Setting the volume per atom of MgTi2O4 (spinel) through control of pressure

The aim is to find the pressure that brings the volume per atom of MgTi2O4 (spinel) to 10.676 Å³ within 0.030 Å³, using SCAN calculations performed in VASP. The available runs are restricted to the settings 0, 2.5, 5 and 10 GPa.

The initial run is made at 0 GPa and gives 10.754 Å³. It is known that pressure lowers the volume per atom. With the present value too high, the appropriate next setting is 5 GPa, and it gives 10.506 Å³. The last two results, joined by a straight line, reach the target at roughly 1.6 GPa. At 2.5 GPa, the nearest available setting, the result is 10.626 Å³. No available setting reproduces the target of 10.676 Å³ within the tolerance. It lies between the results for the neighbouring settings 0 GPa and 2.5 GPa, of which 2.5 GPa is closer, with 10.626 Å³. Linear interpolation between the two gives about 1.5 GPa.